Which of 11 films with (10-10) faces that contain sulfur has a minimum direct gap of 0.803 eV, within 0.040 eV? We calculate the minimum direct gap one candidate at a time with PBEsol in VASP 6.6.1.

The table below lists the mean nearest-neighbour distance for every candidate, taken from earlier calculations.

| candidate | crystal structure | film | mean nearest-neighbour distance (Å) |
|---|---|---|---|
| CdHgS2(10-10) | P6_3mc | 3.6 Å | 2.449 |
| ScAl5SeC3S2(10-10) | – | 10 Å, Sc at the surface | 2.036 |
| Al5GaSeC3S2(10-10) | – | 10 Å, Ga at the surface | 2.020 |
| MgZn3Cd2S6(10-10) | P31m | 5.9 Å | 2.314 |
| Pb6SeS5(10-10) | P-3m1 | 3.6 Å | 2.632 |
| Mg3Se2S(10-10) | P-3m1 | 13.1 Å | 2.537 |
| Al5InSeC3S2(10-10) | – | 10 Å, In at the surface | 2.048 |
| MgPb3S4(10-10) | R-3m | 3.5 Å | 2.561 |
| Cd3Hg3TeSe2S3(10-10) | P31m | 12.8 Å | 2.543 |
| Cd3Te2S(10-10) | – | 12 Å, S at the surface | 2.639 |
| Zn2TeS(10-10) | – | 7 Å, S at the surface | 2.359 |

Earlier results for films with (10-10) faces that contain sulfur show that those with a larger mean nearest-neighbour distance mostly have a smaller minimum direct gap, which guides our choice among them.

The first result, for MgPb3S4(10-10), is 0.222 eV. Since the value falls short, we try Zn2TeS(10-10), whose mean nearest-neighbour distance is smaller at 2.359 Å. It gives 1.788 eV. Fitting a straight line to the last two results gives a mean nearest-neighbour distance near 2.486 Å. Running CdHgS2(10-10), at 2.449 Å, yields 1.207 eV. A straight line through the last two results puts the target at a mean nearest-neighbour distance of about 2.512 Å. The closest remaining candidate is Mg3Se2S(10-10) (2.537 Å), which gives 0.710 eV. The search closes here with no crystal found. Based on the results and the search rule, the wanted crystal should have a mean nearest-neighbour distance between 2.449 Å and 2.537 Å. No remaining candidate lies there, and the nearest value came from Mg3Se2S(10-10), with 0.710 eV.